**Identification of a crystal with a specified density among crystals of two elements**

A crystal with a density of 6.44 g/cm³, within a tolerance of 0.30 g/cm³, is sought among 12 crystals of two elements. Calculations are performed one crystal at a time, with PBEsol in the unnamed plane-wave code. The candidates and their previously known mean atomic masses are as follows.

```
candidate    structure  mean atomic mass (u)
Sn2O             Pn-3m                 84.47
InP           wurtzite                 72.90
ScRu3           I4/mmm                 87.04
MgTe         rock salt                 75.95
MoS2          P6_3/mmc                 53.36
NiGe              R-3m                 65.66
NaF          rock salt                 20.99
LiBr          wurtzite                 43.42
Bi2Te3     tetradymite                160.15
TiSb         NiAs type                 84.81
MnSb         rock salt                 88.35
TiPt3         P6_3/mmc                158.28
```

Earlier results for crystals of two elements show that those with a higher mean atomic mass mostly have a higher density. This is used to guide the choice of candidates.

The search begins with TiPt3, giving 17.73 g/cm³. Since the value was above the target, LiBr was tried next, with a lower mean atomic mass of 43.42 u. The result was 2.94 g/cm³. A linear estimate from the last two points places the target near a mean atomic mass of 70.60 u. The closest remaining candidate is InP, at 72.90 u, which yielded 4.77 g/cm³. Joining the last two results by a straight line, the target corresponds to a mean atomic mass of approximately 99.80 u. The calculation for MnSb, the nearest remaining candidate at 88.35 u, gave 7.17 g/cm³. A straight line through the last two results put the target at a mean atomic mass of about 83.65 u. Of the remaining candidates, Sn2O came nearest (84.47 u) and gave 6.30 g/cm³. The result lies within the tolerance, and the crystal is taken as the one that was looked for.